# Screening crystals of space group I4/mmm that contain nitrogen for a target formation energy

Out of 13 crystals of space group I4/mmm that contain nitrogen, I wanted one whose formation energy came to −0.722 eV/atom within 0.060 eV/atom. I ran PBE calculations in SIESTA, one candidate after another. Values of volume per atom for all candidates were available from earlier calculations, as follows:

```
candidate  volume per atom (Å³)
Y2In3N5                  13.991
Sc4InN5                  11.901
BaN2                     18.777
YSc4N5                   12.259
Zr2TiN3                  11.507
CsN2                     26.251
Zr2VN3                   11.426
Hf3Ti2N5                 11.108
Zr2AlN3                  11.240
ZnCd2N2                  15.135
Ti2Nb3N5                 10.441
Sc2InN3                  12.169
Mg2ZnN2                  12.314
```

In earlier results for crystals of space group I4/mmm that contain nitrogen, the formation energy was mostly higher when the volume per atom was larger, which I used to pick the next candidate. The search began with YSc4N5, for which I got −2.071 eV/atom. The result fell short, so the next pick was BaN2, which has a larger volume per atom (18.777 Å³). That gave −0.749 eV/atom. That was within the tolerance of the target, so this crystal was the one I was looking for.